This search goes through 10 films with (110) faces that contain copper one at a time, calculating the maximum atomic spin moment with PBE in SIESTA 5.4.2, until one reaches 2.9 μB within 0.1 μB.

Values of density of states near the Fermi level already calculated for the candidates:

```
candidate       crystal structure                    film  DOS within 0.2 eV of the Fermi level (states/eV per atom)
FeCu3(110)                 P4/mmm                   7.2 Å                                                       0.60
MnAlCoCu(110)                P4mm                   6.3 Å                                                       0.58
CoNiCuIr(110)                Pmm2                   4.2 Å                                                       1.25
MnAlInCu(110)                P4mm                   4.2 Å                                                       0.65
CoCu2Ag(110)               P4/mmm                   7.6 Å                                                       0.71
Co2CuAg(110)                 P4mm                   7.6 Å                                                       0.71
Fe3Ni5Cu2(110)                  –  9 Å, Cu at the surface                                                       0.83
VAlCoCu(110)                 P4mm                   7.8 Å                                                       0.81
Co2Cu(110)                 I4/mmm                   7.2 Å                                                       0.98
TiCoCu2(110)                 Pmmm                   6.5 Å                                                       0.97
```

For films with (110) faces that contain copper, earlier data show a smaller maximum atomic spin moment mostly accompanying a higher density of states near the Fermi level. That trend informs which candidate comes next.

A first run on TiCoCu2(110) returns a maximum atomic spin moment of 1.0 μB.

Below target, hence a candidate with a lower density of states near the Fermi level: FeCu3(110), with 0.60 states/eV per atom, giving 3.0 μB.

This is within tolerance, so the answer is FeCu3(110), with 3.0 μB against a target of 2.9 μB. In all, two runs were needed.